**Finding the right pressure for a chosen density in ScTaGe2O6 (Fm-3m)**

The goal is a density of 6.25 g/cm³ for ScTaGe2O6 (Fm-3m), give or take 0.02 g/cm³. The question is what pressure gets there. We use SevenNet-l3i5 calculations in SevenNet to find out. Runs were possible at a fixed set of settings only. These were 0, 4, 8, 12 and 16 GPa.

We start at 12 GPa. The result is 6.37 g/cm³. It is known that pressure raises the density. With the value too high, the search turns to 4 GPa. The result there is 6.13 g/cm³.

A straight line through the last two runs hits the target at about 8.0 GPa. The nearest available setting is 8 GPa. It gives 6.25 g/cm³. The target is reached, and the search ends after three runs.